The elastic constant C33 of crystals that contain sulfur and a search for a chosen value

I tried to identify which of 13 crystals that contain sulfur has an elastic constant C33 matching 99.10 GPa within 3.00 GPa. For this I ran SevenNet-0 calculations in SevenNet 0.13.0, one candidate at a time.

The following table shows the volume per atom of the candidates, as known from earlier calculations.

```
candidate          volume per atom (Å³)
Sr2ZrGeS6 (P-3m1)                24.179
MgZnSeS (P3m1)                   23.343
AlInS3 (R-3)                     20.089
Cd8Te4SeS3 (P3m1)                31.596
Mg6ZnS7 (R-3m)                   17.648
ZnHg2S3 (P3m1)                   24.689
TiSnSO2 (P4/mmm)                 14.972
CaHgSO (P6_3mc)                  20.530
Cd3Se2S (I-4m2)                  28.680
MgZn4S5 (R3m)                    20.780
Zr3HfS8 (R-3m)                   20.428
Mg3HgSeS3 (P3m1)                 24.853
Mg4Zn4Se3S5 (R3m)                22.967
```

I chose the next candidate based on earlier results for crystals that contain sulfur, where a larger volume per atom usually comes with a lower elastic constant C33. My first calculation was for Zr3HfS8, with a result of 150.30 GPa. This was too high, so I chose a crystal with a larger volume per atom next: Cd3Se2S, whose volume per atom is 28.680 Å³. It gave 57.33 GPa. The straight line through the two most recent results meets the target at a volume per atom of about 24.973 Å³. The nearest candidate still left was Mg3HgSeS3 (24.853 Å³), which gave 81.04 GPa. A straight line through the last two results puts the target at a volume per atom of about 21.938 Å³. Of the candidates left, Mg4Zn4Se3S5 (22.967 Å³) comes nearest, and it gave 101.81 GPa. I took this crystal as the answer, having made four runs.